# Locating a prescribed band gap within crystals of space group P3

We seek, among 12 crystals of space group P3, a crystal whose band gap is 4.7 eV, to within 0.1 eV. Candidates are calculated one after another with PBE in GPAW. The crystal structures had been relaxed beforehand with a different method, PBEsol. For each candidate, the mean atomic mass is known in advance, as listed below.

| candidate | mean atomic mass (u) |
|---|---|
| TaNbVN3 | 61.14 |
| MgZnCdHgS4 | 66.37 |
| Pd6Si2Ge | 85.26 |
| Si3SnO8 | 27.58 |
| KNaTeO3 | 39.61 |
| WSiGe2O8 | 40.43 |
| Na4TeSeO6 | 32.88 |
| Si6GeSn3C2 | 51.77 |
| MgZn4CdO6 | 41.19 |
| Mg6TeSeS4 | 40.05 |
| SiGe2SnO8 | 35.00 |
| Si3GeO8 | 23.74 |

Among crystals of space group P3, a higher mean atomic mass has in earlier results mostly gone together with a smaller band gap. The search draws on this tendency.

1. A first calculation for KNaTeO3 gives a band gap of 3.5 eV.
2. This is too low, so a crystal with a lower mean atomic mass comes next. It is Si3SnO8, with a mean atomic mass of 27.58 u, and it gives 3.5 eV.
3. The next candidate, Si3GeO8, has a lower mean atomic mass of 23.74 u, since the last result was too low. It gives 4.7 eV.

This meets the target of 4.7 eV within the tolerance. The crystal sought has been found after three runs.